Selection of a crystal by minimum direct gap from crystals of space group P3m1

The aim is to find, among 15 crystals of space group P3m1, one with a minimum direct gap of 1.355 eV, within 0.080 eV. Candidates are calculated one after the other with r2SCAN+D3(BJ) in VASP. The geometries had been relaxed with PBEsol before the present calculations. Candidates, with their mean atomic mass as already known:

```
candidate   mean atomic mass (u)
AlInSbAs                   84.62
Cd8SeS7                    75.17
AlInSbP                    73.63
Si5PbC6                    34.97
Al2CS                      24.51
Cd6Te2SeS3                 92.07
MgZnO2                     30.42
MgCd5Se4S2                 80.53
Sn5PbC6                    72.73
Sr2PH                      51.81
Zn3CdSe4                   78.05
Zn8SeS7                    51.65
Al2SbP                     51.67
MgCdTe2                    97.98
AlInAsP                    61.92
```

The search is guided by earlier results for crystals of space group P3m1, in which a higher mean atomic mass mostly came with a smaller minimum direct gap. The search starts with Al2CS, which gives 2.709 eV. Since the value is above the target, the search moves to a higher mean atomic mass. AlInAsP, at 61.92 u, yields 1.752 eV. Linear estimate from the last two results: a mean atomic mass of about 77.44 u. The closest remaining candidate is Zn3CdSe4, at 78.05 u. Result: 1.480 eV. Fitting a straight line to the last two points places the target near a mean atomic mass of 85.46 u. AlInSbAs, with 84.62 u, is nearest among those left and yields 0.362 eV. A straight line through the last two results puts the target at a mean atomic mass of about 78.78 u. Of the remaining candidates, MgCd5Se4S2 comes nearest (80.53 u) and gives 1.353 eV. The search ends with this crystal.